## Screening crystals of space group Imm2 for a target band gap

The question is which of 13 crystals of space group Imm2 has a band gap of 1.14 eV, within 0.07 eV. The band gap is calculated for one candidate at a time with PBE in GPAW 26.7.0. Relaxation of the crystal structures had been done beforehand with PBEsol.

The table below lists the mean atomic mass, already known, for each candidate.

| candidate | mean atomic mass (u) |
|---|---|
| LaYAl2O6 | 37.78 |
| Hg2SnTeS2 | 118.60 |
| PtReTe2S2 | 116.77 |
| YScInN3 | 48.45 |
| SiGeSn2O8 | 38.84 |
| CuAuSn2 | 124.48 |
| GaIn4Sb5 | 113.78 |
| SiGe | 50.36 |
| InAgSn | 113.80 |
| Hf2Pb4Sb2O13 | 77.97 |
| Si9Ge | 32.54 |
| Cu2GeSe3 | 72.77 |
| Ga2InAs2P | 72.51 |

In earlier results for crystals of space group Imm2, the band gap is mostly smaller where the mean atomic mass is higher. This is used to choose the next candidate.

First in line is Cu2GeSe3, whose band gap is 0.00 eV.

With the result too low, SiGeSn2O8 is chosen for its lower mean atomic mass of 38.84 u. It yields 1.76 eV.

According to a straight line through the last two points, a mean atomic mass of about 50.79 u should meet the target. The closest remaining choice, SiGe at 50.36 u, gives 0.45 eV.

The last two results, joined by a straight line, point to a mean atomic mass near 44.29 u. Next is YScInN3, whose mean atomic mass of 48.45 u is closest, and it gives 1.14 eV.

That value lies close enough to 1.14 eV, and this crystal ends the search after four runs.